Our target is an effective electron mass of 1.21 mₑ, within 0.05 mₑ, among 11 crystals that contain aluminium. The effective electron mass is calculated one crystal at a time with PBEsol in Quantum ESPRESSO. We start from known values. Earlier calculations give the following minimum direct gaps:

\begin{tabular}{lr}
\hline
candidate & minimum direct gap (eV) \\
\hline
AlGaIn2P4 (P-4m2) & 1.3 \\
Al3GaSb3As (Cm) & 0.4 \\
Al3In2As3P2 (Imm2) & 1.2 \\
Y2ScAlO6 (P4/mmm) & 2.4 \\
Al6Sb5As (Pm) & 0.7 \\
AlGa4InN6 (Cm) & 1.4 \\
YAl2InN4 (P3m1) & 1.3 \\
Sc2Al3In2N7 (R3m) & 1.5 \\
ScAlGa2N4 (P-42m) & 2.9 \\
TaNbAl2O8 (Imm2) & 2.3 \\
ScAlO3 (C2/m) & 4.4 \\
\hline
\end{tabular}

Among crystals that contain aluminium, a larger minimum direct gap mostly goes with a larger effective electron mass, according to earlier results. That helps us pick the next candidate. The first candidate is YAl2InN4, and its effective electron mass comes out as 0.21 mₑ. Below the target, so we choose ScAlGa2N4, whose minimum direct gap of 2.9 eV is larger, and obtain 0.27 mₑ. Since the result is below the target, we pick ScAlO3, with a larger minimum direct gap of 4.4 eV. Result: 1.31 mₑ. Let's close this search. Our rule and the runs so far tell us the right crystal should sit between 2.9 eV and 4.4 eV in minimum direct gap. There is no remaining candidate in that interval. Of everything we computed, ScAlO3 came closest, with 1.31 mₑ.